The aim is to find the share of Sc replaced by Al that gives Sc3GaO6 (R3) a lattice parameter c of 13.14 Å, to within 0.04 Å. We run calculations with PBEsol in Quantum ESPRESSO to find it. The runs are limited to 0, 33.3, 66.7 and 100 %.

The first result, at 66.7 %, is 13.25 Å.

This is too high. One run does not show which way to go. So we make a second run at 0 %. It gives 13.97 Å.

The last step moved away from the target. We try 100 % instead, on the other side. This gives 13.13 Å.

So the target of 13.14 Å is met within the tolerance. It took three runs.

An interpolation between the runs puts the exact value of 13.14 Å at about 97.2 %.